Using LDA in VASP, we search for the pressure that brings the elastic constant C12 of CaO (rock salt) to 69 GPa, accepting any result within 1 GPa. The setup allows runs at 0, 4, 8, 12 and 16 GPa only, and nothing in between.

The first run, at 0 GPa, gives 63 GPa. The first run already used the setting at the end of the range, and its value came out too low. Only settings on one side remain, so the next run used 8 GPa, which gave 75 GPa. Taking a straight line through the last two runs, we expect the target near 4.0 GPa. The run at 4 GPa, the nearest setting available, gives 69 GPa. This result is inside the tolerance, so the search is complete.

Here is the full list of runs described in this section, in the order in which they were carried out.

```
pressure (GPa)	C12 (GPa)
0	63
8	75
4	69
```